We want the strain along [001] under uniaxial stress that brings the mean nearest-neighbour distance of Zn2PbBi (Pm) to 2.8178 Å. A deviation of up to 0.0020 Å is accepted. The runs use PBE, in Quantum ESPRESSO 7.5. The available settings are -1.6, -0.8, 0, +0.8 and +1.6 %. No others can be run.

We start at 0 %. The result is 2.8343 Å. The current value is too high. It is known that stretching a crystal usually moves its atoms apart. This points towards -1.6 %, which gives 2.8176 Å. That is close enough to 2.8178 Å. The search stops after two runs. Between the runs, interpolation gives about -1.581 % for exactly 2.8178 Å.